I want to find the biaxial strain in the (001) plane at which ZrO2 (P4_2/nmc) has a band gap of 3.3 eV, within 0.1 eV. For this, I run PBE calculations in FLEUR. My calculations are restricted to the settings 0, +1.2, +2.4 and +3.6 %, so I cannot evaluate any value in between.

I start at 0 %. The result is 4.0 eV. I began at the extreme setting of the range. That result was above the target, which leaves only the settings on one side. With +2.4 % I get 3.6 eV. Drawing a straight line through the last two runs puts the target at roughly +4.2 %. I take +3.6 %, the nearest available, and get 3.3 eV. With 3.3 eV at +3.6 %, the target of 3.3 eV is met. I needed three runs.